The goal was to find, among 14 yttrium vacancies, a crystal with a defect formation energy of 3.46 eV, give or take 0.40 eV. Candidates were calculated one by one with PET-OMat-S in UPET. Previous calculations supplied the starting point, namely the outward shift of the neighbours of each candidate, listed here.

```
candidate  crystal structure                                                              defect  mean outward shift of neighbours (Å)
CeY2H9                 P-3m1                                         Y vacancy, cell of 35 atoms                                  0.15
Y3AlGaN5                  Cm                           Y vacancy (site 3 of 3), cell of 29 atoms                                  0.17
YGa2N3                  P3m1                                         Y vacancy, cell of 23 atoms                                 −0.03
YScAl2N4                P2/m                                         Y vacancy, cell of 31 atoms                                  0.04
YTaO4                   P2_1                                         Y vacancy, cell of 23 atoms                                  0.19
YNiBi                  I-4m2  Y vacancy, +2% biaxial strain in the (001) plane, cell of 23 atoms                                  0.03
YAlO3                    R32                                         Y vacancy, cell of 39 atoms                                  0.19
Y2Sc2InN5               C2/m                                         Y vacancy, cell of 29 atoms                                  0.15
YClO                  P4/nmm                                         Y vacancy, cell of 23 atoms                                  0.16
YMg                    P-6m2                  Y vacancy (next to 3 Mg and 9 Y), cell of 23 atoms                                 −0.02
YScInN3                 P3m1                                         Y vacancy, cell of 23 atoms                                  0.13
Y2CS                    R-3m                                         Y vacancy, cell of 27 atoms                                  0.15
YCI                        –                                  Y vacancy, sheet, cell of 23 atoms                                  0.13
YPt3              Cu3Au type                                         Y vacancy, cell of 31 atoms                                 −0.09
```

Previous calculations on yttrium vacancies had shown a tendency for the defect formation energy to be higher when the outward shift of the neighbours was larger. That tendency guided which candidate came next. The Y vacancy in YScInN3 was calculated first. Its defect formation energy came to 7.94 eV. That was too high, so the next candidate had a smaller outward shift of the neighbours: the Y vacancy in YNiBi, with 0.03 Å. It gave 3.39 eV. The match was close enough to 3.46 eV, and the search among the crystals ended with this one.